## Locating the pressure at which NbWO5 (I4mm) attains a given density

At what pressure does the density of NbWO5 (I4mm) reach 4.629 g/cm³, within 0.010 g/cm³? We answer this with r2SCAN calculations in the unnamed code. Runs are limited to 0, 2, 4, 6 and 8 GPa, and no intermediate settings are available.

Starting at 2 GPa, we obtain 4.688 g/cm³. Physically, pressure raises the density. As the value so far is too high, the next run was made with 0 GPa, which yields 4.623 g/cm³. With this, the target of 4.629 g/cm³ is met within the tolerance, and the search stops here.